To find which of 12 crystals that contain platinum has a mean nearest-neighbour distance of 2.3960 Å, within 0.0100 Å, we run PBEsol calculations in VASP 6.6.1 on one candidate at a time. For guidance we use the mean atomic mass, which is known for all candidates:

| candidate | structure | mean atomic mass (u) |
|---|---|---|
| MnFe3NiPt3 | P2/m | 108.3 |
| LiPdPt6 | P4/mmm | 160.5 |
| MnGaPt | half-Heusler | 106.6 |
| TiAl8Pt3 | C222 | 70.7 |
| Zn2In3CdPt2 | I4mm | 122.2 |
| Fe5Pt2 | C2/m | 95.6 |
| AuPt3 | Cmmm | 195.6 |
| TiPt2SnS8 | C2/m | 67.8 |
| Fe2Co3Pt3 | P4mm | 109.2 |
| MnCoNiPt | Imma | 91.9 |
| ZnNiPt2 | P4/mmm | 128.6 |
| Al5CoCuPt2Ir | Pm | 84.0 |

Among crystals that contain platinum, a higher mean atomic mass mostly goes with a larger mean nearest-neighbour distance, according to earlier results. This helps us choose.

The first candidate is Fe5Pt2, with a mean nearest-neighbour distance of 2.5290 Å.

Since the value is too high, the next candidate has a lower mean atomic mass: TiPt2SnS8 with 67.8 u, giving 2.4026 Å.

That is close enough to the target of 2.3960 Å, so this crystal is the answer.